**Finding the strain along [100] under uniaxial stress that gives CuAgAu2Sn2 (Immm) a chosen volume per atom**

This section searches for the strain along [100] under uniaxial stress that brings the volume per atom of CuAgAu2Sn2 (Immm) to 18.810 Å³, to within 0.010 Å³, using PBEsol calculations in VASP. Runs are possible at -2, -1, 0, +1 and +2 %, and not at any setting in between.

The first run, at -1 %, gives 18.707 Å³.

Here the value is too low, and stretching a crystal usually gives it more volume. This points to 0 % as the next setting, which yields 18.732 Å³.

A straight line through the last two runs reaches the target at about +3.1 %. The nearest available setting is +2 %, which gives 18.829 Å³.

The target falls between the values at 0 % and +2 %. A run at +1 %, between the two, gives 18.778 Å³.

Neither of the adjacent settings +1 % and +2 % gives a result within the tolerance, although the target of 18.810 Å³ lies between them. The nearer one is +2 %, with 18.829 Å³. If the result varied linearly between them, the target would be reached at about +1.6 %.